## ZnS (zinc blende) and biaxial strain in the plane normal to [001]: a step-by-step search for a wanted volume per atom

Suppose we want the volume per atom of ZnS (zinc blende) to be 18.97 Å³, within 0.03 Å³. At which biaxial strain in the plane normal to [001] does this happen? We find out through calculations with PBEsol, run in the unnamed plane-wave code. Only -3, -2, -1.5, -1, -0.5, 0, +1.5, +2, +2.5 and +3 % are available as settings for the runs, and any answer must be chosen from among them.

A first run at 0 % gives us 19.21 Å³. With a value that is too high, we can use what physics tells us to pick the next setting. In this case stretching a crystal usually gives it more volume, which points toward -1.5 %, and that setting gives 18.97 Å³. This is close enough to 18.97 Å³ to count as a match, so no further runs are needed. In total we made two runs.